The target is a formation energy of -1.07 eV/atom for Al2CdS4 (spinel), with a tolerance of 0.01 eV/atom. The setting varied is share of S replaced by Se, and each point is calculated with PET-MAD-S 1.6 in UPET 0.3.1. Runs are restricted to 0, 37.5, 62.5, 87.5 and 100 %, with no intermediate settings possible.

We start at 0 % and obtain -1.17 eV/atom. Too low a value from the first run, made at the outermost setting, leaves one side to search. Running 62.5 % next yields -1.01 eV/atom. A straight line through the last two runs reaches the target at about 39 %. The nearest available setting is 37.5 %, which gives -1.07 eV/atom. This is within the tolerance, so the search ends after three runs.

Table of all runs in chronological order:

| share replaced (%) | formation energy (eV/atom) |
|---|---|
| 0 | -1.17 |
| 62.5 | -1.01 |
| 37.5 | -1.07 |